This search goes through 13 crystals that contain zinc, calculating one maximum zone-centre phonon frequency without LO shift at a time with SevenNet-l3i5 in SevenNet, until one comes within 10.0 cm⁻¹ of 318.2 cm⁻¹. We start from the mean nearest-neighbour distance of each candidate, which earlier calculations have already provided:

| candidate | structure | mean nearest-neighbour distance (Å) |
|---|---|---|
| Zn2Cd2Se3S | Pm | 2.4849 |
| Zn2Cd5O7 | C2/m | 2.2281 |
| ZnCu3O4 | Pmm2 | 1.9859 |
| ZnHgF3 | R-3c | 2.1853 |
| Na2ZnPt | P4/mmm | 2.5188 |
| Zn4Cu2AuPt | Pmmm | 2.6551 |
| Zn3AsP | P-6m2 | 2.4284 |
| MnZn2Cu | P4/mmm | 2.6362 |
| ZnCdTe2 | P3m1 | 2.7431 |
| MgZn2CdO4 | P3m1 | 2.0172 |
| ZnCuSn2O4 | P4mm | 2.0752 |
| ZnHgPb6S8 | P2/m | 2.6624 |
| ZrTiZn2O6 | R3 | 1.9830 |

Earlier results for crystals that contain zinc show that those with a larger mean nearest-neighbour distance mostly have a lower maximum zone-centre phonon frequency without LO shift. We use this to guide the choice of the next candidate.

For ZrTiZn2O6, the first candidate, the calculated maximum zone-centre phonon frequency without LO shift is 638.4 cm⁻¹. That is too high. Moving to a larger mean nearest-neighbour distance, we take MnZn2Cu, whose mean nearest-neighbour distance is 2.6362 Å. Its result is 239.9 cm⁻¹. Drawing a straight line through the previous two points, the target should be near a mean nearest-neighbour distance of 2.5079 Å. The nearest remaining candidate is Na2ZnPt, at 2.5188 Å, which gives 312.8 cm⁻¹. That is close enough to 318.2 cm⁻¹, and the search among the crystals is complete.